I searched 8 niobium-doped crystals for a change in volume per atom of -1.4 %, allowing 0.1 % either way, calculating one candidate at a time with r2SCAN in GPAW. Each candidate's distance to the site's neighbours is known from earlier calculations and is given in the following table.

| candidate | crystal structure | defect | mean distance to neighbours (Å) |
|---|---|---|---|
| ZrSi2 | Cmcm | Nb-doped, cell of 30 atoms | 2.7710 |
| HfTaC2 | R-3m | Nb-doped, cell of 28 atoms | 2.2576 |
| TaB2 | P6/mmm | Nb-doped, cell of 24 atoms | 2.4398 |
| TiTa3C4 | Pm-3m | Nb-doped, cell of 32 atoms | 2.2529 |
| TiGeO4 | I4_1/a | Nb-doped, cell of 24 atoms | 2.1022 |
| Hf2Ge | I4/mcm | Nb-doped, cell of 24 atoms | 3.1827 |
| TaAlO4 | I4_1md | Nb-doped, cell of 36 atoms | 1.9817 |
| ZrZn2 | cubic Laves | Nb-doped, cell of 24 atoms | 3.0347 |

The choice of candidates follows earlier results for niobium-doped crystals: there, those whose distance to the site's neighbours is larger mostly have a change in volume per atom that is smaller. First I calculated Nb-doped HfTaC2 and got 0.1 %. To bring the value down, I turned to a crystal with a larger distance to the site's neighbours. That was Nb-doped ZrZn2, at 3.0347 Å, which gave -1.3 %. That matches the target of -1.4 % within the tolerance, which makes this crystal the one sought. The search took two runs.